This report covers a search for the biaxial strain in the (001) plane that gives WO3 (ReO3 type) a mean nearest-neighbour distance of 1.9356 Å within 0.0020 Å, based on PBE calculations in SIESTA. Calculations are restricted to the settings -2, -1, 0, +1 and +2 %.

Starting at 0 %, the result is 1.9185 Å.

Status: the value is too low. It is known that stretching a crystal usually moves its atoms apart. Setting +2 % lies on the side this indicates, and its result is 1.9351 Å.

This agrees with the target within tolerance, which ends the search.